Calculations with r2SCAN in Quantum ESPRESSO are made one candidate at a time, to find which of 10 crystals of two elements has a minimum direct gap of 3.950 eV, within 0.100 eV. Structural relaxation was done beforehand, with PBE.

For every candidate, the mean atomic mass is known in advance, as follows.

| candidate | mean atomic mass (u) |
|---|---|
| Zr8O13 (R-3) | 45 |
| RuSi (zinc blende) | 65 |
| KCl (CsCl type) | 37 |
| BaS2 (C2/c) | 67 |
| NaS (P6_3/mmc) | 28 |
| RhF3 (R-3c) | 40 |
| CuCl (rock salt) | 49 |
| Hf8O13 (R-3) | 78 |
| WO3 (P6/mmm) | 58 |
| Al2O3 (Pnnm) | 20 |

A useful pattern holds for crystals of two elements in earlier results: a higher mean atomic mass mostly comes with a smaller minimum direct gap.

Starting with NaS, the calculation gives 1.550 eV. Since the value is below the target, Al2O3 follows, its mean atomic mass of 20 u being lower. It returns 3.915 eV. This is the crystal the search was looking for, found after two runs.